Among 11 crystals that contain sodium, one with an effective electron mass of 0.32 mₑ, within 0.02 mₑ, is sought. Candidates are calculated one at a time with optB88-vdW in CP2K 2026.2. Earlier calculations supply the band gap for all candidates, which are listed here.

| candidate | structure | band gap (eV) |
|---|---|---|
| Na2PtC2 | P-3m1 | 0.338 |
| Na2Cd3Se4 | P-43m | 0.798 |
| Cs2NaAlCl6 | Fm-3m | 3.953 |
| NaS | P6_3/mmc | 1.103 |
| K3NaTe2O8 | P-3m1 | 2.343 |
| Na2SnPbI6 | P4/m | 1.244 |
| Na2GaInS4 | I-4 | 2.000 |
| Na2O | antifluorite | 2.033 |
| CsNaYTlCl6 | F-43m | 4.225 |
| CsKNaYCl6 | F-43m | 5.037 |
| NaLiTaNbS6 | R3 | 0.881 |

Earlier results for crystals that contain sodium link band gap and effective electron mass: where the band gap is larger, the effective electron mass is mostly larger. This rule guides the search.

Calculated first, K3NaTe2O8 gives an effective electron mass of 0.54 mₑ. The result is too high. Next is Na2PtC2, whose band gap is smaller at 0.338 eV, and it gives 0.14 mₑ. Linear estimate from the last two results: a band gap of about 1.240 eV. The closest remaining candidate is Na2SnPbI6, at 1.244 eV, giving 0.17 mₑ. The value falls short, so the next candidate has a larger band gap: Na2O (2.033 eV), giving 0.33 mₑ. Na2O gives 0.33 mₑ, close enough to 0.32 mₑ, after four runs in all.